Finding the biaxial strain in the (001) plane at which Ge2TeS (Pm) attains a chosen band gap

This section concerns the biaxial strain in the (001) plane needed for the band gap of Ge2TeS (Pm) to reach 0.318 eV, within a tolerance of 0.020 eV. I ran PBE calculations in ABINIT at successive settings. Calculations can be carried out only at the following settings: -1.6, 0, +0.8 and +1.6 %.

My first run used 0 % and gave a value of 0.176 eV. The result is too low, but one point cannot show the direction of change, so I added a run at +1.6 %. This gave 0.327 eV. This lies within the tolerance around the target of 0.318 eV, so I ended the search after two runs. From the runs performed, I estimate that exactly 0.318 eV corresponds to about +1.505 %.